We want the strain along [11-20] under uniaxial stress at which the mean nearest-neighbour distance of TiSi3C4 (P3m1) comes to 1.8682 Å, give or take 0.0010 Å, and we are finding it with LDA in VASP. For now, the set of settings we can run is limited to -4.5, -3, -1.5 and 0 %.

We started at 0 % and got 1.8916 Å. Our current value is too high, and stretching a crystal usually moves its atoms apart. That tells us which side to search, so the next setting was -3 %, giving 1.8760 Å. A linear estimate from the last two runs points to about -4.5 %. The nearest available setting is -4.5 %, and it gives 1.8685 Å. That result falls inside the tolerance, which completes the search.